The aim is to find, among 14 films that contain tin, a crystal with an electron affinity of 3.84 eV, to within 0.10 eV. Each candidate is calculated in turn with HSEsol in VASP 6.6.1. The crystal structures were relaxed beforehand with PBEsol.

The table below lists the band gap of every candidate, taken from earlier calculations.

| candidate | crystal structure | film | band gap (eV) |
|---|---|---|---|
| Si2Sn(100) | I4_1/amd | 4.1 Å, H-capped | 2.00 |
| Si2Ge3Sn(010) | Imm2 | 12.1 Å, H-capped | 1.14 |
| Sn2Sb2Te5(010) | Cm | 12.4 Å | 0.84 |
| SnTe(001) | rock salt | 15.7 Å | 0.50 |
| SnC(10-10) | P6_3mc | 9.2 Å, H-capped | 2.71 |
| Ge4SnTe5(010) | Cm | 8.4 Å | 0.87 |
| SnPbTeSe(11-20) | R3m | 8.7 Å | 1.14 |
| Sn2TeSe(11-20) | R-3m | 4.3 Å | 1.59 |
| Sn3N4(0001) | P6_3/m | 6.9 Å | 0.90 |
| SnPbSeS(11-20) | R3m | 4.2 Å | 1.89 |
| SnSO(001) | P2_13 | 8.6 Å | 1.58 |
| SnF2(001) | P2_12_12_1 | 8.2 Å | 4.59 |
| SnPb2S3(010) | Immm | 8.8 Å | 1.00 |
| Si5Sn(11-20) | P3m1 | 4.0 Å, H-capped | 2.74 |

Guide for the choice: in earlier results for films that contain tin, crystals with a larger band gap have mostly had a smaller electron affinity. Starting with Si2Sn(100), I obtain 3.16 eV. The result is below the target. Next is Si2Ge3Sn(010), whose band gap is smaller at 1.14 eV. It gives 3.45 eV. Below the target, so the next candidate should have a smaller band gap. SnTe(001), at 0.50 eV, gives 3.81 eV. This crystal meets the target, which ends the search after three runs.